### Biaxial strain in the (10-10) plane needed for a chosen mean nearest-neighbour distance in ScTlS2 (P6_3/mmc)

The mean nearest-neighbour distance of ScTlS2 (P6_3/mmc) should come to 2.6903 Å, give or take 0.0030 Å. We vary the biaxial strain in the (10-10) plane and compute the mean nearest-neighbour distance with PBEsol in the unnamed code. The search is limited to -2, -1, 0, +1 and +2 %. Runs at other settings are not possible.

We start at 0 %. The result is 2.7140 Å. So far the result is too high. We know that stretching a crystal usually moves its atoms apart. This points to -1 %, which gives 2.6993 Å. A straight line through the last two runs reaches the target near -1.6 %. The closest available setting is -2 %, which gives 2.6851 Å. No setting meets the target. -2 % and -1 % are neighbours, and the target of 2.6903 Å lies between their results. Neither is within the tolerance. The closest is -2 %, with 2.6851 Å. A straight line between the two reaches 2.6903 Å at about -1.6 %.